For 9 crystals that contain barium, the aim was to find one with a shear modulus of 46.9 GPa, within 0.7 GPa. The shear modulus was obtained one candidate at a time, with PET-OMAD-S in UPET. The volume per atom of each candidate is known from earlier calculations and is listed below.

```
candidate      structure  volume per atom (Å³)
BaPdTe            I4_1md                  28.7
BaAgSF            P4/nmm                  20.3
BaPd                Cmcm                  29.1
BaGa2Au3           P-3m1                  21.7
BaClF             P4/nmm                  22.7
BaGaSiH             P3m1                  20.0
Ba3Al3SiGe2H3         R3                  20.6
BaPd5             P6/mmm                  18.8
BaSrMg4Sb4          C2/m                  30.6
```

Among crystals that contain barium, earlier results indicate that the shear modulus is mostly lower where the volume per atom is larger. This served as a guide in the search.

1. The first calculation was done for BaPd and gave a shear modulus of 13.9 GPa.
2. To bring the result up, BaGaSiH was taken next, as its volume per atom of 20.0 Å³ is smaller. It gave 36.0 GPa.
3. Too low a result was obtained, and the next candidate, BaPd5, was picked for its smaller volume per atom of 18.8 Å³. Its result is 46.5 GPa.

This crystal is therefore the one that was looked for, and the search was ended there.